**Screening crystals that contain hafnium by maximum zone-centre phonon frequency without LO shift**

Among 9 crystals that contain hafnium, which one has a maximum zone-centre phonon frequency without LO shift of 908 cm⁻¹, to within 20 cm⁻¹? Each candidate is calculated in turn with PET-MAD-S 1.6+D3(BJ), using UPET.

Earlier calculations have already provided the mean nearest-neighbour distance for all the candidates, which are listed here.

```
candidate	mean nearest-neighbour distance (Å)
NaLiHfMoO6 (R3)	1.9603
HfPtSi (half-Heusler)	2.6159
ZrHf3O8 (P-42m)	2.0578
ZrHfI8 (P2)	2.7695
Hf3Si3N8 (R-3m)	1.9591
Ba2HfPbO6 (P4/mmm)	2.2648
Hf2TiSnS8 (Cm)	2.4985
HfPtS4 (P2/m)	2.4405
HfPI (P3m1)	2.6772
```

For crystals that contain hafnium, previous calculations suggest that as the mean nearest-neighbour distance rises, the maximum zone-centre phonon frequency without LO shift tends to fall. We choose the next candidate on that basis.

The search begins with HfPtS4, for which the result is 339 cm⁻¹. Too low. A smaller mean nearest-neighbour distance should help, so Hf3Si3N8 is next, with a mean nearest-neighbour distance of 1.9591 Å. It gives 922 cm⁻¹. That matches the target of 908 cm⁻¹ within the tolerance, and the search is complete after two runs.